The question here is at which biaxial strain in the (001) plane the mean nearest-neighbour distance of K2SeBr6 (Fm-3m) reaches 2.7981 Å, within 0.0005 Å. It is answered with PET-OMAD-S calculations in UPET. Calculations for this entry are available only at -1, -0.5, 0, +0.5 and +1 %.

A first calculation at 0 % returns 2.8075 Å. So far the result is too high. It is known that stretching a crystal usually moves its atoms apart, so −0.5 % is the natural next step, and it gives 2.8027 Å.

Taking a straight line through the previous two runs, the target falls at about −0.98 %, and the closest setting that can be used, −1 %, produces 2.7978 Å. The result lies within the allowed deviation from the target, so the search ends after three runs.